Using optB88-vdW in CP2K, we calculate the Debye temperature of one candidate at a time, looking among 15 crystals that contain indium for one that gives 241.6 K within 10.0 K. From earlier calculations, we already know the volume per atom of each candidate. They are listed here.

| candidate | volume per atom (Å³) |
|---|---|
| AlIn2Sb2P (I-4m2) | 31.1 |
| LiInSe2 (P-4m2) | 26.7 |
| AlGaInSb3 (P3m1) | 32.6 |
| InNi (CsCl type) | 15.8 |
| InAlN2 (P3m1) | 13.3 |
| InBSb2 (R3m) | 27.5 |
| In2SbAs (R3m) | 33.5 |
| AlIn2Sb2As (I-4m2) | 32.3 |
| LiInSi (half-Heusler) | 20.9 |
| AlInAsP (P3m1) | 25.0 |
| YIn3 (Cu3Au type) | 25.2 |
| AlGaInAs3 (P3m1) | 25.8 |
| InCuTe2 (I-42d) | 31.9 |
| AlInSbAs (P3m1) | 30.0 |
| InN (rock salt) | 13.3 |

Among crystals that contain indium, earlier results show that the Debye temperature is mostly lower when the volume per atom is larger. This guides our choice of candidate.

To begin, we take InNi, which gives 265.2 K.

The result is above the target. Following the rule of thumb, we move to a larger volume per atom and choose LiInSi (20.9 Å³), which gives 373.9 K.

With LiInSi, the search moved away from the target despite the rule of thumb. The volume per atom does not decide everything, and we continue. We are above the target, so we go to AlInSbAs, whose volume per atom of 30.0 Å³ is larger. This gives 247.7 K.

This is within the tolerance of the target, so this crystal is the one we were looking for.